The task is to find, among 10 crystals of space group R3m, a crystal whose density is 6.77 g/cm³ within 0.20 g/cm³. Calculations with PBEsol in Quantum ESPRESSO 7.5 treat one candidate after another. For every candidate, the mean atomic mass is known in advance:

| candidate | mean atomic mass (u) |
|---|---|
| Li2Cd2PN | 47.3 |
| KHO | 18.7 |
| Ca2ZrTiO6 | 31.5 |
| YScIn2N4 | 52.4 |
| Ni3Cu3Sn2 | 75.5 |
| Ba2AuN | 121.4 |
| Nb2Ge3C5 | 46.4 |
| TlAuP2 | 115.8 |
| NbCu3Se3S | 69.1 |
| TaSiC2 | 58.3 |

Within crystals of space group R3m, earlier results link a higher mean atomic mass to a higher density in most cases. This points the search to the next candidate.

For Ba2AuN, calculated first, the result is 7.47 g/cm³.

Since the value exceeds the target, TlAuP2 follows, with a lower mean atomic mass of 115.8 u. It yields 8.15 g/cm³.

For TlAuP2 the value went the wrong way, although the rule of thumb suggested otherwise. The mean atomic mass alone does not decide the outcome. Since the value exceeds the target, Ni3Cu3Sn2 follows, with a lower mean atomic mass of 75.5 u. It yields 9.58 g/cm³.

Contrary to the expectation from its mean atomic mass, Ni3Cu3Sn2 is further from the target. We continue with this in mind. To lower the result, we choose Ca2ZrTiO6, whose mean atomic mass of 31.5 u is lower. The calculation gives 4.12 g/cm³.

A straight line through the last two results puts the target at a mean atomic mass of about 52.9 u. Of the remaining candidates, YScIn2N4 comes nearest, with 52.4 u, and it gives 6.91 g/cm³.

This crystal is therefore the one sought, and the search ends after five runs.